Tuning the strain along [0001] under uniaxial stress to reach a chosen minimum direct gap for NaNbO3 (R3c)

The exercise asked at which strain along [0001] under uniaxial stress the minimum direct gap of NaNbO3 (R3c) reached 4.679 eV, within 0.006 eV. Calculations with HSE06@PBE in GPAW 26.7.0 were used to answer it. Before these calculations, the crystal structures had been relaxed with PBE. Only -1.5, -0.75, 0, +0.75 and +1.5 % were open to calculation, so the answer had to be chosen from among these values.

We began at 0 % and obtained 4.708 eV.

The value was too high. Since one run could not tell us the direction, we tried +0.75 % next and obtained 4.743 eV.

From the last two runs, a linear estimate put the target at about -0.62 %. The nearest setting we could use was -0.75 %. It gave 4.678 eV.

The result was close enough to 4.679 eV, within the tolerance, and the search stopped here.